Matching a wanted longitudinal speed of sound within crystals of space group Cm that contain nitrogen

This search goes through 12 crystals of space group Cm that contain nitrogen looking for a longitudinal speed of sound of 8.694 km/s, within 0.300 km/s. We run PBEsol in VASP 6.6.1 on one candidate at a time. Each candidate's mean atomic mass is known in advance, and the list is below.

| candidate | mean atomic mass (u) |
|---|---|
| Sc5AlN6 | 27.98 |
| YAlGaInN4 | 44.56 |
| InAlN2 | 42.45 |
| GaAlN2 | 31.18 |
| Al2GaSb2N | 63.54 |
| B6PN5 | 13.82 |
| YScIn2N4 | 52.44 |
| CuAg2Se2C3SN3 | 45.61 |
| B4P3N | 18.77 |
| YAl2GaN4 | 33.58 |
| GaIn3N4 | 58.78 |
| BaSrHN | 59.99 |

Among crystals of space group Cm that contain nitrogen, a higher mean atomic mass has mostly gone with a lower longitudinal speed of sound in earlier results, so that is our guide here.

First up is CuAg2Se2C3SN3, with a longitudinal speed of sound of 3.683 km/s. That is too low, so we moved to a crystal with a lower mean atomic mass: B6PN5, at 13.82 u. It gives 14.485 km/s. From the last two points, a straight line suggests a mean atomic mass of about 30.86 u. We picked GaAlN2, the closest remaining candidate at 31.18 u, and got 8.545 km/s. That matches the target of 8.694 km/s, so this crystal is our answer and the search is done.